The search determines the thickness of a hydrogen-capped film with (11-20) faces at which the ionisation energy of Si3Ge (P3m1) reaches 4.834 eV to within 0.050 eV, using PBEsol calculations in VASP 6.6.1. The calculations use structures relaxed earlier with LDA. Results are available solely for 3.8, 5.8, 7.7 and 9.6 Å.

At 9.6 Å the result is 4.626 eV. Since the result at the extreme setting was already too low, the search continues on the one remaining side with 7.7 Å, which gives 4.804 eV. The target of 4.834 eV is thus met within the tolerance.